Our target is an electron affinity of 1.425 eV for PbO (single layer), within 0.006 eV, and the setting to vary is the biaxial strain in its plane. Each run is a PBE0 calculation in the unnamed code. Before any of these values were calculated, the structures were relaxed using PBE. Any answer has to come from a short list, since runs are available at 0, +0.75, +1.5 and +3 % and nowhere in between.

Starting at 0 %, we obtain 1.389 eV. The search began at an extreme setting, and the result came out too low. That leaves settings on one side only. Trying +0.75 % next gives 1.409 eV. A straight line through the last two runs reaches the target at about +1.35 %. The nearest available setting is +1.5 %, which gives 1.429 eV. The result is within the tolerance, so the search finishes after three runs.